### The strain along [1-100] under uniaxial stress at which Ga2SeS (P6_3mc) attains a specified density

The aim is to find the strain along [1-100] under uniaxial stress at which Ga2SeS (P6_3mc) attains a density of 4.500 g/cm³ (tolerance 0.005 g/cm³). Calculations with PBE+D3(BJ) in VASP 6.6.1 are used to answer this. Only the settings -2, -1, 0, +1 and +2 % are accessible to the calculations.

A first calculation is made at 0 %, with the result 4.524 g/cm³. At this stage the result is too high. It is known that stretching a crystal usually lowers its density. The search therefore moves to +2 %, where the value is 4.474 g/cm³. The straight line through the previous two results meets the target at about +1.0 %. Taking the nearest available setting, +1 %, the value obtained is 4.500 g/cm³. With this result inside the tolerance, the search stops.

The runs described above are collected in the table that follows, ordered as they were performed.

| strain (%) | density (g/cm³) |
|---|---|
| 0 | 4.524 |
| 2 | 4.474 |
| 1 | 4.500 |